## Mean nearest-neighbour distance of Ti5SnN6 (C2/m) and the biaxial strain in the (001) plane required for a given value

The mean nearest-neighbour distance of Ti5SnN6 (C2/m) is to be brought to 2.151 Å, within 0.002 Å, by adjusting the biaxial strain in the (001) plane. Each run is a PET-MAD-S 1.6 calculation in UPET 0.3.1. The available runs are limited to the settings 0, +1.5, +3 and +4.5 %.

A first run at +1.5 % gives 2.135 Å. The value so far is too low. Since stretching a crystal usually moves its atoms apart, the next setting is +3 %, which gives 2.147 Å. The previous step moved towards the target without reaching it. Continuing to +4.5 % yields 2.159 Å. The search ends without a setting within the tolerance. Neighbouring settings +3 % and +4.5 % give results on either side of 2.151 Å. Of these, +3 % is closer, with 2.147 Å. Interpolating linearly places the target at about +3.5 %.

All runs are summarised in the table below, in chronological order.

```
strain (%)  mean nearest-neighbour distance (Å)
1.5                                       2.135
3                                         2.147
4.5                                       2.159
```